For Zn3CdO4 (Cm), the mean nearest-neighbour distance is to be brought to 1.987 Å, within 0.003 Å, by choosing the pressure. Calculations with PBE in VASP 6.6.1 at different settings settle the question. Calculations are available only at 0, 4, 8 and 12 GPa, so the answer has to be chosen from among these settings.

At 0 GPa, the first run gives a value of 2.026 Å.

We know that pressure usually brings the atoms closer together. With the value so far too high, this tells us to continue with 8 GPa, and that run yields 1.988 Å. This meets the target of 1.987 Å within the tolerance, which ends the search.